Which of 8 crystals that contain aluminium has a maximum zone-centre phonon frequency without LO shift of 892 cm⁻¹, within 10 cm⁻¹? The maximum zone-centre phonon frequency without LO shift is calculated with PET-OMat-S+D3(BJ) in UPET, one candidate at a time.

For each candidate, the volume per atom is already known from previous calculations. The table lists these values.

```
candidate,volume per atom (Å³)
AlGaIn3Sb5 (Cm),32.446
Sc5AlGaN7 (Cm),10.604
Al5Sb2P3 (I-4m2),23.461
AlAgSeS (I2_12_12_1),22.403
AlIn2As3 (Imm2),26.421
AlInS3 (Cm),20.519
AlGaInSb3 (Cm),30.913
AlInBN3 (P2_1),9.922
```

The search relies on a trend seen in earlier results for crystals that contain aluminium. Those with a larger volume per atom mostly have a lower maximum zone-centre phonon frequency without LO shift. AlIn2As3 is calculated first. The result is 342 cm⁻¹. Too low. The search moves to a smaller volume per atom and takes AlInBN3 (9.922 Å³). Its result is 898 cm⁻¹. This crystal meets the target, which ends the search after two runs.